Runs with PBE+D3 in Quantum ESPRESSO were made to find the biaxial strain in the (111) plane at which Li2O (antifluorite) had a volume per atom of 7.95 Å³, within 0.02 Å³. The workflow allowed runs at -1.2, 0, +1.2 and +2.4 % and at no other settings.

Starting at 0 %, the calculated value was 7.80 Å³. The run left the value too low. As stretching a crystal usually gives it more volume, the setting was moved to +1.2 %, and the result was 7.95 Å³. The result lay close enough to the target of 7.95 Å³, so the search stopped here.